# Finding the pressure that gives NbBi2O6 (Pbca) a chosen volume per atom

For NbBi2O6 (Pbca), the pressure is varied until the volume per atom reaches 12.77 Å³ within 0.10 Å³, with each run calculated by r2SCAN in the unnamed plane-wave code. The choice is limited to 0, 5, 10 and 20 GPa, because runs were possible only at these settings.

A first run at 0 GPa results in 13.66 Å³.

Up to this point the value was too high. It is known that pressure lowers the volume per atom, so the search moved to 5 GPa and obtained 12.78 Å³. The difference from the target is within the tolerance, and the search was complete after two runs.